# Target minimum direct gap of KZnAs (P6_3/mmc): scan over strain along [0001] under uniaxial stress

This search looked for the strain along [0001] under uniaxial stress at which KZnAs (P6_3/mmc) had a minimum direct gap of 1.01 eV, within 0.01 eV. All runs used G0W0@PBE in VASP. Structural relaxation had been carried out earlier with PBEsol, and the relaxed structures were used as given. Calculations were possible only at 0, +1.2, +2.4 and +3.6 %, so the search was restricted to these settings.

Starting at 0 %, the calculation returned 1.07 eV.
The first result, obtained at the end of the available range, was too high. Only one direction was left to search, and +1.2 % was tried next. It gave 1.03 eV.
Since the last step had not gone far enough, the next run was at +3.6 %. The result was 0.92 eV.
With the target lying between the runs at +1.2 % and +3.6 %, the next setting was +2.4 %. The result was 0.98 eV.
The target of 1.01 eV lay between the results for +1.2 % and +2.4 %, but neither came within the tolerance. The closest was +1.2 %, with 1.03 eV. A straight line between the two results reached the target at about +1.7 %.